### Selecting from crystals that contain tantalum by volume per atom

Calculations with PET-OMat-S in UPET were made, one candidate at a time, to find which of 8 crystals that contain tantalum reached a volume per atom of 17.024 Å³, within 0.200 Å³.

For all candidates, the mean atomic mass had already been established. It is listed below.

```
candidate                  mean atomic mass (u)
TaAgO3 (cubic perovskite)                 67.36
TaNbGaCo3 (P-6m2)                         86.73
TaAl2Ag (I4/mmm)                          85.70
Ta6Mo (C2/m)                             168.81
ZrTi2Ta2N5 (Immm)                         61.89
TaNbO5 (P2_1/m)                           50.55
HfTaSi4 (Pmma)                            78.63
Ti2TaRu3Ge3 (Amm2)                        88.64
```

The choice was guided by earlier results for crystals that contain tantalum, in which a higher mean atomic mass mostly went with a larger volume per atom. Starting with ZrTi2Ta2N5, the volume per atom was found to be 10.623 Å³. This was too low, so a crystal with a higher mean atomic mass was tried next: Ta6Mo, with a mean atomic mass of 168.81 u. It gave 17.875 Å³. This was too high, so a crystal with a lower mean atomic mass was tried next: Ti2TaRu3Ge3, with a mean atomic mass of 88.64 u. It gave 15.336 Å³. No candidate was found to meet the requirement. From the computed values and the search rule, the mean atomic mass of the wanted crystal was expected to lie between 88.64 u and 168.81 u. None of the candidates not yet calculated fell there. The best result remained 17.875 Å³, obtained for Ta6Mo, after three runs in total.